I want to find the pressure at which AlBN2 (Amm2) has a density of 2.383 g/cm³, to within 0.005 g/cm³. The runs use rVV10 in the unnamed code. Runs are possible only at the following settings: 0, 0.5, 1 and 1.5 GPa.

The run at 1 GPa comes out at 2.455 g/cm³. So far the result is too high. It is known that pressure raises the density. That points to 0.5 GPa as the next setting, and it gives 2.421 g/cm³. From the last two runs, a linear estimate gives -0.06 GPa. The closest setting available is 0 GPa, and it gives 2.383 g/cm³. The result is within the tolerance, so no further runs are needed. The search took three runs in total.